Question: what volume per atom gives Be (bcc) a pressure of -10.6 GPa, within 1.0 GPa? Runs at several settings with revPBE in VASP 6.6.1 answer it. The calculations are limited to 7.042, 7.362, 7.682, 8.322, 8.643 and 8.962 Å³, and no other settings are possible.

Starting at 7.042 Å³, the value comes out as 18.7 GPa. So far the result is too high. From physics we know that a smaller volume means a higher pressure. Following that, the next run is at 7.682 Å³, which gives 5.1 GPa. A linear estimate through the two latest runs points to about 8.42 Å³. Taking the nearest setting, 8.322 Å³, we obtain -4.4 GPa. A straight line through the last two runs reaches the target at about 8.74 Å³. The nearest available setting is 8.643 Å³, which gives -8.0 GPa. From the last two results, a straight line meets the target at roughly 8.87 Å³. The run at 8.962 Å³, the closest available, gives -11.0 GPa. Since this lies within the tolerance, the setting is accepted and the search ends.